Target: a transverse speed of sound of 2.414 km/s, within 0.050 km/s, among 8 crystals that contain potassium. Each candidate is calculated in turn with WC in SIESTA. Values of mean nearest-neighbour distance from earlier calculations are given for each candidate in the table below.

| candidate | mean nearest-neighbour distance (Å) |
|---|---|
| KLaTi2O6 (Fm-3m) | 2.104 |
| KNa3O2 (Pn-3m) | 2.520 |
| K2TaBiO6 (Fm-3m) | 2.174 |
| KNa2Cl3 (Immm) | 2.840 |
| KYS2 (R-3m) | 2.845 |
| KTiS2 (P-3m1) | 2.628 |
| KNbO3 (R3m) | 2.090 |
| KH (rock salt) | 2.810 |

Earlier results for crystals that contain potassium show that those with a larger mean nearest-neighbour distance mostly have a lower transverse speed of sound. This was used to guide the choice.

1. For KTiS2, taken first, the transverse speed of sound is 3.541 km/s.
2. Since the last value exceeds the target, a candidate with a larger mean nearest-neighbour distance is chosen. KNa2Cl3 (2.840 Å) gives 2.381 km/s.

The target of 2.414 km/s is met by this crystal. The search is complete after two runs.